Here we search for the strain along [010] under uniaxial stress that brings the effective hole mass of WMo3Te6Se2 (Cm) to 1.992 mₑ within 0.020 mₑ, using rev-vdW-DF2 in VASP 6.6.1. Our choice is restricted to -1.5, -1, -0.5 and 0 %, because these are the only settings at which a run can be done.

We begin with -1.5 %, which gives 2.484 mₑ. The first run used a setting at one end of the range, and its value came out too high. That leaves only settings on one side, so the next run uses -0.5 %, which gives 2.133 mₑ. Drawing a straight line through the last two points, we expect the target at about -0.10 %. At 0 %, the nearest setting we can use, the result is 1.989 mₑ. This matches the target of 1.992 mₑ within the tolerance, so the search stops after three runs.